## Finding the pressure at which MgHgTe10 (C2/m) reaches a target density

For MgHgTe10 (C2/m), the pressure is sought at which the density equals 7.11 g/cm³ to within 0.04 g/cm³. The runs use PET-OMAD-S in UPET 0.3.1. Calculations can be done at 0, 1, 2 and 4 GPa and at no other setting.

A first calculation at 1 GPa yields 6.91 g/cm³.

It is known that pressure raises the density. With the current value too low, the search continues at 4 GPa, which yields 7.45 g/cm³.

A linear estimate from the last two runs puts the target at about 2.1 GPa. The nearest available setting, 2 GPa, gives 7.11 g/cm³.

This is within the tolerance, and the search ends.

All runs described in this section are collected in the following table in the order they were carried out.

| pressure (GPa) | density (g/cm³) |
|---|---|
| 1 | 6.91 |
| 4 | 7.45 |
| 2 | 7.11 |